One at a time, 8 bromine-doped crystals are calculated with HSE06 in VASP until one gives a maximum gap near the Fermi level of 3.9 eV within 0.1 eV.

The table below lists the change in volume per atom of each candidate, known from earlier calculations.

```
candidate	crystal structure	defect	change in volume (%)
Cd4Te3S	Pmm2	Br-doped, cell of 32 atoms	2.79
BaTe	CsCl type	Br-doped, cell of 32 atoms	-0.89
SiO2	P6_322	Br-doped, cell of 36 atoms	2.11
C	diamond	Br-doped, cell of 54 atoms	5.04
Li3PO4	Pmn2_1	Br-doped, cell of 32 atoms	8.35
Ba5Ta4O15	P-3m1	Br-doped, cell of 24 atoms	7.56
BeTe	zinc blende	Br-doped, cell of 54 atoms	-0.29
AlAs	zinc blende	Br-doped, cell of 54 atoms	0.55
```

Among bromine-doped crystals, a larger change in volume per atom has mostly gone with a larger maximum gap near the Fermi level in earlier results. The choice of candidates follows this trend.

For Br-doped AlAs, the first candidate, the calculated maximum gap near the Fermi level is 2.0 eV.

A larger change in volume per atom is needed, and Br-doped Ba5Ta4O15 (7.56 %) is calculated next, returning 3.9 eV.

With this, the crystal sought is found after two runs.